Goal: one of 10 films with (11-20) faces that contain nitrogen with a minimum direct gap of 2.064 eV, within 0.050 eV. Candidates are calculated singly with LDA in CP2K 2026.2. I list below the known mean nearest-neighbour distance of the candidates, as obtained in earlier calculations.

```
candidate            crystal structure                    film  mean nearest-neighbour distance (Å)
Ca2IN(11-20)                      R-3m                   3.8 Å                                 2.45
Zn7Al7P5S7N2(11-20)                  –  13 Å, N at the surface                                 2.18
AlGaPN(11-20)                      R3m                   7.1 Å                                 1.96
Al2PN(11-20)                      P3m1                   6.9 Å                                 1.95
GaAlN2(11-20)                        –  8 Å, Ga at the surface                                 1.85
Al5Ga3In2N10(11-20)                  –  8 Å, In at the surface                                 1.87
MgSnN2(11-20)                      R3m                   6.8 Å                                 1.98
Sc2Al5Ga3N10(11-20)                  –  8 Å, Sc at the surface                                 1.87
AlN(11-20)                    wurtzite                   9.3 Å                                 1.82
Al5Ga3B2N10(11-20)                   –   8 Å, B at the surface                                 1.73
```

The choice follows what earlier results show for films with (11-20) faces that contain nitrogen, namely that the minimum direct gap tends to fall as the mean nearest-neighbour distance rises. For Al2PN(11-20), the first candidate, the minimum direct gap comes out as 1.568 eV. The result is below the target. Next is AlN(11-20), with a smaller mean nearest-neighbour distance of 1.82 Å, which gives 3.249 eV. The result is above the target. Next is Al5Ga3In2N10(11-20), with a larger mean nearest-neighbour distance of 1.87 Å, which gives 1.457 eV. The straight line through the last two results crosses the target at a mean nearest-neighbour distance near 1.85 Å. The nearest candidate still open is GaAlN2(11-20), with 1.85 Å, and its result is 2.079 eV. This crystal meets the target, and I end the search.